Which of the crystals that contain selenium has the effective hole mass I want?

Among 11 crystals that contain selenium I want to find one with an effective hole mass of 0.34 mₑ, within 0.05 mₑ. The effective hole mass is computed with WC in GPAW for one candidate after another. I should add that the structures themselves were relaxed earlier with r2SCAN, not with the method used for these values.

From earlier calculations I already know the band gap of each candidate:

| candidate | structure | band gap (eV) |
|---|---|---|
| Ca4Te3Se | P-4m2 | 2.374 |
| BiSeCl | Pnma | 1.579 |
| MgZn2SeS2 | P3m1 | 1.562 |
| LiAlSe2 | Pna2_1 | 3.033 |
| NaIn2AgSe4 | I-4 | 0.582 |
| Bi2Se2ICl | Pmn2_1 | 1.391 |
| Zn3Te2Se | Imm2 | 0.962 |
| Ga4Te2Se3S | Cm | 1.657 |
| GeSnTeSe | R3m | 0.346 |
| LiScSe2 | I4_1/amd | 0.831 |
| Bi4Se4I3Cl | Pm | 1.407 |

I rely on a pattern seen earlier for crystals that contain selenium: those with a larger band gap mostly show a larger effective hole mass.

Starting with GeSnTeSe, I get 0.21 mₑ.

The result is too low. The next candidate should have a larger band gap, so I take NaIn2AgSe4, with 0.582 eV, and obtain 0.27 mₑ.

A straight line through the last two results puts the target at a band gap of about 0.857 eV. Of the crystals left, LiScSe2 comes nearest, at 0.831 eV, and it gives 0.37 mₑ.

That is within the tolerance, so this is the crystal I was looking for.